Using MACE-MPA-0 in MACE, we search for the biaxial strain in the (0001) plane that gives Ga2In3Sb5 (R3m) a strain normal to the plane of 0.93 %, within a tolerance of 0.09 %. Only the settings -1.5, -0.75, +0.75 and +1.5 % can actually be computed here.

A first run at -0.75 % comes out at 0.45 %. So far the result is too low. We know that a crystal that is stretched in a plane usually gets thinner across it. That points us to -1.5 %, and this run gives 0.90 %. This lands close enough to 0.93 %, and we stop.